Searching crystals that contain sulfur for a target Young's modulus

Search over 13 crystals that contain sulfur for a Young's modulus of 8.38 GPa, within 2.00 GPa. One HSE06+D3(BJ) calculation per candidate, run in the unnamed code. Earlier calculations give the formation energy of each candidate:

| candidate | structure | formation energy (eV/atom) |
|---|---|---|
| CSO | R3m | −0.536 |
| Ga2SeS4 | C2/m | −0.585 |
| GaInSeS2 | Cmc2_1 | −0.813 |
| Ga4Se3S | Cm | −0.709 |
| Ga2S5 | C2/m | −0.527 |
| Ga4SeS3 | Cm | −0.797 |
| SiGeS4 | I4_1/a | −0.656 |
| SiGe3S8 | I-42m | −0.572 |
| C4S3F4 | P-1 | −0.500 |
| Ga2Se2S3 | C2/m | −0.500 |
| Si3GeS8 | I-42m | −0.731 |
| C4S3Br4 | P-1 | 0.070 |
| Ga2SeS | Cm | −0.753 |

Among crystals that contain sulfur, a higher formation energy has mostly gone with a lower Young's modulus in earlier results. The search uses this to pick candidates.

The search starts at Si3GeS8, which gives a Young's modulus of 58.87 GPa.

To bring the value down, C4S3F4 is chosen for its higher formation energy (−0.500 eV/atom). Result: 7.79 GPa.

This crystal is the one that was looked for, and the search ends.